We want the biaxial strain in the (111) plane at which InP (zinc blende) has a minimum direct gap of 1.281 eV, to within 0.020 eV. The runs below use HSE06@PBE in GPAW. Structural relaxation was done separately, with PBEsol, ahead of the calculations reported here. For this question, the choice is limited to -1.5, -0.75, 0, +0.75 and +1.5 %, since those are the only settings at which runs are possible.

At 0 %, the result is 1.349 eV.
The value is above the target. With only one point we cannot tell the direction, so we try +1.5 %, which gives 1.105 eV.
A linear estimate from the last two runs puts the target near +0.42 %. We run at +0.75 %, the closest available setting, and get 1.228 eV.
This search finds no acceptable setting. The results for the adjacent settings 0 % and +0.75 % lie on either side of 1.281 eV, and both fall outside the tolerance. +0.75 % is closer, with 1.228 eV. By linear interpolation, the target corresponds to roughly +0.42 %.